The task is to determine the pressure that brings the lattice parameter a of TaNbAl4Ni2 (Cm) to 8.724 Å, allowing a deviation of 0.010 Å. Each run is a PBEsol calculation in VASP. Consider only 0, 2.5, 5, 7.5 and 10 GPa, since runs at any other setting are not possible here.

The first run, at 0 GPa, gives 8.926 Å. With the value too high, the next setting is chosen on the side indicated by the fact that pressure usually shortens the lattice parameters. This is 2.5 GPa, and the result is 8.870 Å. Drawing a straight line through the last two results puts the target near 9.0 GPa. The closest setting available is 10 GPa. It gives 8.724 Å. The tolerance is satisfied, and the search is complete.